## Searching crystals that contain arsenic for a chosen volume per atom

Among 9 crystals that contain arsenic, which has a volume per atom of 23.40 Å³? We accept a deviation of 0.30 Å³. The volume per atom comes from revPBE+D3 calculations in SIESTA, one candidate at a time. The table gives the known mean atomic mass of each candidate.

| candidate | mean atomic mass (u) |
|---|---|
| Ga7As2P5 (R3m) | 56.6 |
| Al2InAs3 (P3m1) | 65.6 |
| MgSiAs2 (I-42d) | 50.6 |
| GaIn3As4 (P-43m) | 89.2 |
| Al2SbAs (Cm) | 62.7 |
| Cd2AsI (P3m1) | 106.7 |
| Ga4AsP3 (P-43m) | 55.8 |
| Al4Sb2AsP (Cm) | 57.2 |
| GaIn2As3 (I-4m2) | 87.4 |

Among crystals that contain arsenic, those with a higher mean atomic mass mostly have a larger volume per atom, according to earlier results. The search follows this. Al2SbAs is tried first. Its volume per atom is 26.30 Å³. Since the value is too high, the next candidate has a lower mean atomic mass. That is MgSiAs2, with 50.6 u. Its result is 23.53 Å³. The target was 23.40 Å³, and this crystal meets it. We stop after two runs.